This section determines the biaxial strain in the (001) plane that brings the mean nearest-neighbour distance of Zn2CdS3 (I-4m2) to 2.407 Å within 0.001 Å. The calculations use PET-OMat-S in UPET. We can run the calculation only at -2, -1, 0, +1 and +2 %.

The search opens with a run at 0 %. It yields 2.401 Å. The value so far is too low. Since stretching a crystal usually moves its atoms apart, the next run moves to +2 %, which gives 2.415 Å. A straight line through the two latest runs meets the target near +0.9 %. The closest setting on offer is +1 %. It returns 2.408 Å. This meets the target 2.407 Å within the tolerance and ends the search after three runs.